This memo sets out a search for the share of Ba replaced by Pb giving BaTe (rock salt) a longitudinal speed of sound of 3.072 km/s within 0.020 km/s, using PET-OMAD-S calculations in UPET. Only the settings 0, 25, 75 and 100 % are available for calculation.

Starting at 25 %, the value obtained is 2.995 km/s.

The result falls short of the target, but one run cannot show the trend. A second run at 0 % gives 3.114 km/s.

No available setting is acceptable. The results for 0 % and 25 %, adjacent in the range, lie either side of the target of 3.072 km/s but both outside tolerance. 0 % gives the nearer value, 3.114 km/s, and linear interpolation suggests about 9 %.